Among 9 crystals of space group P2_1/c, a crystal with a band gap of 1.18 eV (tolerance 0.10 eV) is sought. Candidates are calculated one after the other with PBEsol using GPAW. The mean nearest-neighbour distance of each candidate is known from earlier calculations and is listed in the following table.

| candidate | mean nearest-neighbour distance (Å) |
|---|---|
| BaSnS2 | 2.69 |
| ZrHfSe4 | 2.62 |
| TiMnS4 | 2.30 |
| ZrSnO4 | 2.07 |
| Sn2P2O7 | 1.65 |
| OsSbSe | 2.50 |
| ZrHfS4 | 2.50 |
| TaNO | 2.02 |
| ZrHfO4 | 2.09 |

For crystals of space group P2_1/c, a smaller band gap has mostly been found together with a larger mean nearest-neighbour distance in earlier results, and candidates are chosen on this basis.

The first candidate is ZrHfSe4, and its band gap comes out as 0.00 eV. Too low a value calls for a smaller mean nearest-neighbour distance, and OsSbSe, with 2.50 Å, is calculated next, yielding 1.15 eV. This crystal is accordingly taken as the one that was looked for, and no further crystals are examined.